At which strain along [111] under uniaxial stress does the uniaxial stress of TaZn2 (cubic Laves) reach -2.50 GPa, within 0.30 GPa? I answer this with PBEsol calculations in VASP. I can run calculations only at the following settings: -1, -0.5, +0.5 and +1 %.

At +0.5 %, the result is 1.28 GPa.

My current result is too high, and more stretching needs more tensile stress. I therefore chose -0.5 % and obtained -1.31 GPa.

From a straight line through the last two points, the target lies at roughly -0.96 %. I use -1 % and get -2.66 GPa.

This meets the target within the tolerance, which ends the search after three runs.